## Matching a target c-axis Drude plasma energy within crystals that contain hafnium

The aim was to identify which of 9 crystals that contain hafnium had a c-axis Drude plasma energy of 4.57 eV within 0.20 eV. Candidates were calculated one after the other with r2SCAN in the unnamed code. The Fermi velocity of each candidate, known from earlier calculations, is listed below.

```
candidate  structure  mean Fermi velocity (×10⁵ m/s)
HfNbC            R3m                             4.1
ZrHfAsC         P3m1                             3.3
HfTaCN        P4/mmm                             9.2
HfTaCN           R3m                             7.8
Hf2CN            R3m                             5.5
HfWSi           P3m1                             3.4
HfTaN2         P-3m1                             5.0
HfTiB2        P4/mmm                             6.5
ZrHfN2         P-6m2                             4.8
```

Among crystals that contain hafnium, a higher Fermi velocity had mostly gone with a higher c-axis Drude plasma energy in earlier results, and this was used to select the next candidate. The first candidate was HfTaN2, with a calculated c-axis Drude plasma energy of 4.00 eV. Since the value fell short of the target, the next candidate was chosen with a higher Fermi velocity. The calculation for Hf2CN (5.5 ×10⁵ m/s) yielded 4.46 eV. The result met the target of 4.57 eV within the tolerance, and this crystal was taken as the one sought.